# Choice of biaxial strain in the (001) plane for a target mean nearest-neighbour distance in ReWO6 (P4/mmm)

Task: find the biaxial strain in the (001) plane that brings the mean nearest-neighbour distance of ReWO6 (P4/mmm) to 1.868 Å (tolerance 0.002 Å). Method: PBE, program: VASP. Admissible settings: -3.6, -2.4, -1.2 and 0 %. No intermediate values can be computed.

A first calculation at 0 % returns 1.899 Å.

The last result is too high, and stretching a crystal usually moves its atoms apart. Accordingly, −2.4 % is tried next. It yields 1.869 Å. The tolerance is met, so no further run is needed.